# Identification of a crystal with a prescribed effective hole mass among single layers

Calculations with LDA in GPAW are used to find, among 9 single layers, a crystal whose effective hole mass equals 1.0 mₑ to within 0.1 mₑ. Only one candidate is calculated at a time. The geometries were not relaxed in these calculations but had been optimized earlier with r2SCAN+D3(BJ).

For each candidate, the band gap has been obtained in earlier calculations. These values are collected in the table below.

```json
[
  {"candidate": "SiP2", "band gap (eV)": 1.46},
  {"candidate": "WMoSe4", "band gap (eV)": 1.48},
  {"candidate": "CdCl2", "band gap (eV)": 3.90},
  {"candidate": "MgCl2", "band gap (eV)": 4.45},
  {"candidate": "BiSb3Te5Se", "band gap (eV)": 0.74},
  {"candidate": "ZrHf4Se10", "band gap (eV)": 0.44},
  {"candidate": "HfPtSe2S2", "band gap (eV)": 0.49},
  {"candidate": "CuI", "band gap (eV)": 2.09},
  {"candidate": "Ga4TeSeS2", "band gap (eV)": 1.28}
]
```

For single layers, a larger band gap has been found in earlier results to go mostly with a larger effective hole mass, and the selection was guided accordingly.

The calculation for WMoSe4, chosen as the first candidate, gives 0.5 mₑ. This result is too low, so a crystal with a larger band gap is taken next: CuI, with a band gap of 2.09 eV. It gives 0.6 mₑ. With the result below the target, CdCl2 is selected next for its larger band gap of 3.90 eV. This yields 1.0 mₑ. This crystal is thus the one sought, and no further candidates were calculated. In total, three runs were made.